Calculations with PBEsol in GPAW are used to find, among 11 crystals that contain tantalum, one whose density is 10.22 g/cm³ within 0.30 g/cm³. Candidates are taken one at a time. Known values of mean atomic mass for the candidates are as follows.

| candidate | structure | mean atomic mass (u) |
|---|---|---|
| ZrTaSi4 | Amm2 | 64.1 |
| TaVAl2O8 | Cm | 34.5 |
| RbNaTa4O12 | F-43m | 56.9 |
| YTaCu2Si4 | P4mm | 63.7 |
| TiTaNb2Co4 | Amm2 | 81.3 |
| HfTaC2 | P-6m2 | 95.9 |
| Ta6ZnBeGa2 | Amm2 | 130.0 |
| SrTaO3 | cubic perovskite | 63.3 |
| TaNbW6Si6Ge2 | Fmm2 | 105.7 |
| Hf4TaNb2C7 | Cm | 83.2 |
| Ti2Ta2VN5 | P-6m2 | 57.9 |

The choice is guided by earlier results for crystals that contain tantalum: within that group, those with a higher mean atomic mass mostly show a higher density.

The search starts with Ti2Ta2VN5, which gives 9.78 g/cm³. Since the result falls short of the target, YTaCu2Si4 is chosen next for its higher mean atomic mass of 63.7 u. Its value is 6.82 g/cm³. The result for YTaCu2Si4 moved away from the target, against the rule of thumb, so mean atomic mass is not all that counts. The search continues. Since the result falls short of the target, HfTaC2 is chosen next for its higher mean atomic mass of 95.9 u. Its value is 13.01 g/cm³. A linear estimate based on the last two results puts the required mean atomic mass at about 81.4 u. The nearest candidate left is TiTaNb2Co4, with 81.3 u, and the calculation gives 10.07 g/cm³. The crystal sought has therefore been found, after four runs.